For ZrTiSi2 (Pmn2_1), we look for the biaxial strain in the (001) plane that brings the volume per atom to 16.17 Å³, allowing a tolerance of 0.02 Å³. Each run is a PBEsol calculation in GPAW. For this question, results are available only for -0.5, 0, +0.5 and +1 %.

We start with 0 % and obtain 15.93 Å³. The result is too low. Physics helps with the next choice here: stretching a crystal usually gives it more volume. Following this, we move to +1 %, which gives 16.16 Å³. The result is within the tolerance of the target value, so no further runs are needed. In total the search took two runs.